**Strain along [001] under uniaxial stress as a means of setting the density of ScInGeSe4 (I-4m2)**

The aim is to find the strain along [001] under uniaxial stress at which ScInGeSe4 (I-4m2) has a density of 5.33 g/cm³, to within 0.01 g/cm³. Calculations were carried out with MACE-MPA-0 in MACE. Calculations are available only at -3, -2, -1 and 0 %.

Starting at -1 %, the calculation returns 5.30 g/cm³. The result up to this point is too low. Given that stretching a crystal usually lowers its density, the setting -3 % is taken next, and it gives 5.36 g/cm³.

Fitting a straight line to the two most recent points suggests about -2.0 %. The closest setting that can be used is -2 %, where the result is 5.33 g/cm³. The tolerance is satisfied with this run, which concludes the search after three runs.

All of the runs discussed so far are collected in the table below, in chronological order.

```
strain (%)	density (g/cm³)
-1	5.30
-3	5.36
-2	5.33
```